Matching the volume per atom of K2Na2I2O (I4/mmm) to a goal through the share of I replaced by Cl

The question here is at which share of I replaced by Cl the volume per atom of K2Na2I2O (I4/mmm) reaches 30.47 Å³, within 0.20 Å³. We answer it with r2SCAN calculations in the unnamed plane-wave code. The available settings are limited to 0, 25, 50, 75 and 100 %.

Our first try is at 50 %, which gives 28.53 Å³.
That is too low, and a single run doesn't tell us which way to go, so a second run is made at 25 %. It gives 29.78 Å³.
The last two runs, joined by a straight line, put the target at roughly 11 %. At 0 %, the closest setting to that, the result is 30.89 Å³.
Here the search finds no suitable setting. Neighbours 0 % and 25 % give results on either side of 30.47 Å³, and both are outside the tolerance. The best we can do is 0 %, at 30.89 Å³. Interpolating in a straight line between the two results, the target would be reached at about 9 %.